This section looks for the biaxial strain in the (100) plane at which the mean nearest-neighbour distance of Ni3Cu3Sn2 (Amm2) comes to 2.55 Å (to within 0.01 Å). The calculations use MACE-MPA-0 in MACE 0.3.16. The choice of settings is limited to -2.4, -1.2, 0, +1.2 and +2.4 %, and no further values can be calculated.

Starting at +1.2 %, we obtain 2.58 Å. The value so far is too high. Since stretching a crystal usually moves its atoms apart, the next setting to try is -1.2 %, which gives 2.55 Å. This is within the tolerance of the target, and the search is complete.